Which biaxial strain in the (001) plane gives BaAg2Se2 (I4/mmm) the wanted mean nearest-neighbour distance

Question: at which biaxial strain in the (001) plane does the mean nearest-neighbour distance of BaAg2Se2 (I4/mmm) reach 2.934 Å, within 0.001 Å? Answered by calculations with SevenNet-0 in SevenNet 0.13.0. The calculations can be done at -2, -1, 0, +1 and +2 % and at no other settings.

At 0 % the first run gives 2.924 Å. So far the value is too low. The next run uses +2 %, chosen because stretching a crystal usually moves its atoms apart. It gives 2.936 Å. Bracket 0 % to +2 %. Intermediate run at +1 %: 2.930 Å. +1 % and +2 % are adjacent settings. The target 2.934 Å lies between their results, but neither is within tolerance. Closest: +2 %, with 2.936 Å. Linear interpolation between the two reaches the target at about +1.7 %.